### Finding the pressure that gives Co2NiPdPt2 (C2/m) a chosen mean nearest-neighbour distance

For Co2NiPdPt2 (C2/m), what pressure gives a mean nearest-neighbour distance of 2.6258 Å within 0.0010 Å? Calculations with PBE, done in VASP, will tell us. Keep in mind that the search is limited to the settings 0, 1.5, 3 and 6 GPa, because runs can only be carried out at these.

We begin at 0 GPa and obtain 2.6316 Å. The result so far is too high. Since pressure usually brings the atoms closer together, the next setting should lie on the side that corrects this, so we ran 3 GPa, which gave 2.6195 Å. Drawing a straight line through the last two results, we expect the target near 1.4 GPa. We take the closest setting we can, 1.5 GPa, and get 2.6254 Å. This result meets the target within the tolerance, so we stopped the search at this point.